Our question: among 12 crystals that contain titanium, which one has a density of 3.2 g/cm³, to within 0.3 g/cm³? Each candidate is calculated separately with PBE in SIESTA. Here is the mean atomic mass of each candidate, known before the search begins.

```
candidate   structure  mean atomic mass (u)
TiOs        CsCl type                   119
TiTaCo6        P4/mmm                    73
Rb3TiF7        P4/mbm                    40
CsTiBr3      P6_3/mmc                    84
K2TiMoO6       P4/mmm                    32
MgTi          WC type                    36
Ti3TaSi3Ge         Pm                    60
TiCu2Mo         P-6m2                    68
TiAlCu           I4mm                    46
TiAlPtRu         P4mm                    93
HfTiV2O8           Pm                    38
TiCoRuSi6        I4mm                    42
```

A useful pattern from earlier results: among crystals that contain titanium, a higher mean atomic mass mostly comes with a higher density. We will use this as a guide.

We start with Rb3TiF7. The calculation gives 3.6 g/cm³. We are above the target, so we go to MgTi, whose mean atomic mass of 36 u is lower. This gives 3.1 g/cm³. This is within the tolerance of the target, so this crystal is the one we were looking for.